**Search for a wanted effective electron mass among crystals that contain yttrium**

The goal is an effective electron mass of 0.48 mₑ, within 0.04 mₑ, and the candidates are 11 crystals that contain yttrium. Calculations with PBE in VASP are done for one candidate at a time. The following table gives the band gap of the candidates, based on earlier calculations.

| candidate | band gap (eV) |
|---|---|
| Y4PClO4 (C2/m) | 0.75 |
| YSc4GaN6 (P2/m) | 0.33 |
| Y2Sc3Al2InN8 (Pmm2) | 0.73 |
| YSc2InN4 (Cmmm) | 0.78 |
| LaYO3 (Pnma) | 4.42 |
| LiYTeSe (P3m1) | 1.03 |
| La2YAlO6 (Pm) | 3.22 |
| Sr2YInTe5 (Cmc2_1) | 0.85 |
| Y2MgTe4 (P-6m2) | 1.09 |
| YTlS2 (R-3m) | 1.52 |
| Y2TaNbO8 (Immm) | 2.31 |

Among crystals that contain yttrium, a larger band gap has mostly gone together with a larger effective electron mass in earlier results, and the search uses this to choose the next candidate.

A first calculation for LaYO3 gives an effective electron mass of 2.26 mₑ. That is too high. A candidate with a smaller band gap is needed, so Y4PClO4 (0.75 eV) comes next and gives 0.46 mₑ. With this result, the search for a crystal near 0.48 mₑ is complete.